## Target strain normal to the plane of Ge5Sn3 (P3m1): scan over biaxial strain in the (0001) plane

The task was to find the biaxial strain in the (0001) plane at which the strain normal to the plane of Ge5Sn3 (P3m1) reached 0.376 %, within 0.040 %. This was answered with calculations using PBE in CP2K. Only the settings -1, -0.5, +0.5 and +1 % were accessible to the calculations.

At +1 %, the first calculation gave -0.378 %. The value at that point was too low. Since a crystal that is stretched in a plane usually gets thinner across it, the next run used -0.5 %, which gave 0.176 %. The last two runs, joined by a straight line, pointed to about -1.04 %. The next run was therefore made at -1 %, the nearest available setting, and gave 0.353 %. The value fell within the tolerance around the target of 0.376 %, which ended the search.